We want the biaxial strain in the (001) plane at which Ga2HgSe4 (I-4) has a volume per atom of 25.913 Å³, to within 0.050 Å³, and we find it with PET-MAD-S 1.6 calculations in UPET. Only -2, -1, 0, +1 and +2 % are available as settings for the runs.

We start at 0 % and get 26.168 Å³. The value so far is too high. Since stretching a crystal usually gives it more volume, the next setting to try is −2 %, which gives 25.682 Å³. Drawing a straight line through the last two results puts the target near −1.0 %. We take −1 %, the closest setting on offer, and get 25.928 Å³. With this result inside the tolerance, the search is complete after three runs.

For reference, here are all the runs, in the order they were carried out.

```
strain (%)	volume per atom (Å³)
0	26.168
-2	25.682
-1	25.928
```